We look for a crystal among 14 crystals that contain nitrogen whose Young's modulus is 445.8 GPa, within 10.0 GPa. The Young's modulus is calculated with PBEsol, using VASP 6.6.1, for one candidate after the other. For each candidate we already have the formation energy from previous calculations:

| candidate | formation energy (eV/atom) |
|---|---|
| In3SbN2 (I-4m2) | 0.1902 |
| AgPN2 (I-42d) | −0.1854 |
| Hf3TiN4 (Pm-3m) | −1.9571 |
| InBPN (R3m) | −0.2261 |
| LiCdN (P2_1/c) | 0.0063 |
| BaSrIN (R3m) | −1.2052 |
| InN (wurtzite) | −0.0306 |
| Sc2InN3 (P-3m1) | −1.3166 |
| InBAsN (R3m) | −0.1291 |
| YScAl2N4 (R3m) | −1.5110 |
| HfTiN (Pmn2_1) | −1.4084 |
| LaIn2N3 (P-3m1) | −0.3631 |
| YSc2AlN4 (P4/mmm) | −1.7091 |
| Y2ScAlN4 (P2/m) | −1.6334 |

Earlier results for crystals that contain nitrogen show that those with a higher formation energy mostly have a lower Young's modulus. We use this to guide the choice of the next candidate.

The search starts with InN, which gives 142.2 GPa. That is too low. Moving to a lower formation energy, we take Hf3TiN4, whose formation energy is −1.9571 eV/atom. Its result is 447.4 GPa. This result meets the tolerance, so this crystal is the one we wanted.